Sought here is the biaxial strain in the (010) plane that gives VWN2 (Imm2) a density of 11.401 g/cm³ within 0.040 g/cm³. The values come from PBEsol in VASP. At settings other than -2, -1, 0, +1 and +2 %, no runs can be done.

A first calculation at 0 % returns 11.774 g/cm³. So far the result is too high. Because stretching a crystal usually lowers its density, the search turns to +1 %. The run there gives 11.596 g/cm³. Following a straight line through the last two runs leads to about +2.1 %. At +2 %, nearest to that, the result is 11.423 g/cm³. This falls within the tolerance, so the search for 11.401 g/cm³ ends with three runs.

Each run named in the text is listed here, earliest first.

```
strain (%)  density (g/cm³)
0                    11.774
1                    11.596
2                    11.423
```